This search determines the strain along [001] under uniaxial stress that gives GaP (zinc blende) a birefringence of 0.000 within 0.003. Each run is an LDA calculation in the unnamed code. Results can be obtained for -1.6, -0.8, 0, +0.8 and +1.6 %, and for no setting in between or beyond.

The first run, at +0.8 %, gives 0.017.

A second run at 0 % is needed to establish the direction, since the first value is too high. It gives 0.000. This is within the tolerance, and the search ends here.